We have 12 crystals that contain cobalt and want one whose product of resistivity and mean free path is 6.6 ×10⁻¹⁶ Ω m², give or take 0.2 ×10⁻¹⁶ Ω m². The product of resistivity and mean free path is calculated with PBEsol in VASP, one candidate at a time. From previous calculations we know the volume per atom for every candidate. Here they are:

\begin{tabular}{lrr}
\hline
candidate & structure & volume per atom (Å³) \\
\hline
Al3CoRu2 & P-3m1 & 12.6 \\
TiCo2Ag & Pmm2 & 13.1 \\
Co2NiAg & R3m & 12.1 \\
TiCo3 & I4/mmm & 11.3 \\
CoRu & P4/nmm & 11.9 \\
FeCoPd2 & Pmmm & 12.9 \\
TiCoCuAg & P4mm & 13.5 \\
NbCo2Mo & P4mm & 13.3 \\
CoMo3 & Immm & 14.2 \\
LaCo2Si2 & I4/mmm & 15.6 \\
TiAlCoNi & P4mm & 12.3 \\
Co2NiCu & I4/mmm & 10.6 \\
\hline
\end{tabular}

We lean on earlier results for crystals that contain cobalt, in which a larger volume per atom mostly goes together with a larger product of resistivity and mean free path. Starting with TiCo2Ag, we get a product of resistivity and mean free path of 11.1 ×10⁻¹⁶ Ω m². The value is too high, so we went for Co2NiCu, which has a smaller volume per atom of 10.6 Å³. It gives 6.4 ×10⁻¹⁶ Ω m². So this is the crystal we were looking for, and the search ends after two runs.